Which of 11 crystals of space group Cm has an effective hole mass of 3.0 mₑ, within 0.1 mₑ? The effective hole mass is calculated for one candidate at a time with GLLB-SC in GPAW. The crystal structures used here were relaxed beforehand with r2SCAN. For each candidate, the minimum direct gap is already known from previous calculations and is listed below.

```
candidate,minimum direct gap (eV)
Y2Al3BN6,4.22
ScAl3N4,5.95
Al5GaSb6,1.49
YScIn2N4,2.37
Sc2Al3BN6,5.08
Cd3HgSe2S2,1.12
Al5GaP6,3.11
Zn2BeHg3Te6,0.54
Zn2BeHg3S6,1.44
Zn3HgSe2S2,1.55
Al5GaAs6,2.58
```

In earlier results for crystals of space group Cm, the effective hole mass mostly rises with the minimum direct gap, so that a larger minimum direct gap goes with a larger effective hole mass. The candidates are chosen accordingly.

Starting with Al5GaAs6, the calculated effective hole mass is 0.3 mₑ.

To bring the value up, the next candidate should have a larger minimum direct gap. The choice is Sc2Al3BN6, at 5.08 eV, which gives 1.8 mₑ.

The last result falls short of the target, so ScAl3N4 is calculated next, with a larger minimum direct gap of 5.95 eV. It gives 2.9 mₑ.

The search is complete after three runs, because this crystal matches the target within the tolerance.